# Which strain along [100] under uniaxial stress gives CaZn2Cu3 (Cmmm) the density we want?

Using SevenNet-0 in SevenNet 0.13.0, I look for the strain along [100] under uniaxial stress at which the density of CaZn2Cu3 (Cmmm) equals 6.12 g/cm³, within 0.01 g/cm³. Keep in mind that the calculations cover just -3, -1.5, 0, +1.5 and +3 %. Values in between were not computed.

The first calculation is at 0 %. It gives 6.20 g/cm³.

With the value too high, I look at what we know: stretching a crystal usually lowers its density. This points me to +3 %, and that run gives 6.12 g/cm³. That is within the tolerance, which ends the search.